Solution: choosing among crystals of two elements by density

The task is to find, among 10 crystals of two elements, a crystal whose density is 11.26 g/cm³ to within 0.40 g/cm³. The density is computed with PET-OMAD-S in UPET 0.3.1, one crystal after another.

As a guide we use the mean atomic mass, known for all candidates and listed below.

\begin{tabular}{lrr}
\hline
candidate & structure & mean atomic mass (u) \\
\hline
BeAu & CsCl type & 103 \\
SnPb & R-3m & 163 \\
ScCu & Cmcm & 54 \\
Mo3Sb7 & Im-3m & 114 \\
CdCl2 & Pnnm & 61 \\
Si3Sn & P-3m1 & 51 \\
BaGa4 & I4/mmm & 83 \\
Ag3Bi & Cu3Au type & 133 \\
Si7Sn & Amm2 & 39 \\
TaW & Cmmm & 182 \\
\hline
\end{tabular}

For crystals of two elements, earlier results suggest a simple rule: a higher mean atomic mass usually means a higher density. We let this rule steer the search.

Starting with TaW, we find a density of 18.32 g/cm³. The value exceeds the target. Next is Mo3Sb7, with a lower mean atomic mass, namely 114 u. The calculation gives 8.82 g/cm³. Fitting a straight line to the last two results points to a mean atomic mass of about 131 u. The nearest candidate left is Ag3Bi with 133 u, and we find 11.28 g/cm³. That makes it the crystal we set out to find.